### Finding a crystal with a given density among crystals that contain antimony

Calculations with PBEsol in Quantum ESPRESSO were used to find, among 15 crystals that contain antimony, one whose density is 5.78 g/cm³, within 0.20 g/cm³. One candidate was calculated at a time. The candidates are listed below together with their mean atomic mass, known from before.

| candidate | structure | mean atomic mass (u) |
|---|---|---|
| TiFeSb | half-Heusler | 75.16 |
| Cu3Sn2Sb2 | Cm | 95.94 |
| Li3Sb | P6_3/mmc | 35.65 |
| GaSb | zinc blende | 95.74 |
| K2CuSbCl6 | Fm-3m | 47.62 |
| AlSb | wurtzite | 74.37 |
| Ca6Sb2AsN | Fm-3m | 57.29 |
| TaZnSbO6 | F-43m | 51.56 |
| In2SbAs | R3m | 106.58 |
| GaHgSbTe | R3m | 129.92 |
| TaNb3Sb4 | Pmm2 | 118.34 |
| Na2NbSbO6 | P4/mmm | 35.66 |
| AlGa5Sb6 | P3m1 | 92.18 |
| MoSb | NiAs type | 108.86 |
| Mn2NiCuSb2 | R3m | 79.27 |

Among crystals that contain antimony, earlier results indicate that the density is mostly higher where the mean atomic mass is higher. This served as a guide in the search.

1. The search was started with MoSb, which gave 8.68 g/cm³.
2. To bring the result down, AlSb was taken next, as its mean atomic mass of 74.37 u is lower. It gave 4.24 g/cm³.
3. By a linear estimate through the last two results, the target lies at a mean atomic mass of about 86.33 u. Among the remaining candidates, AlGa5Sb6 is closest, at 92.18 u, and gave 5.36 g/cm³.
4. A straight line through the last two results puts the target at a mean atomic mass of about 98.86 u. Of the candidates left, Cu3Sn2Sb2 comes nearest (95.94 u), and it gave 8.08 g/cm³.
5. The result exceeded the target, and GaSb, whose mean atomic mass was 95.74 u, was chosen for its lower mean atomic mass. It gave 5.59 g/cm³.

This lies within the tolerance, and the search was stopped after five runs, with this crystal as the result.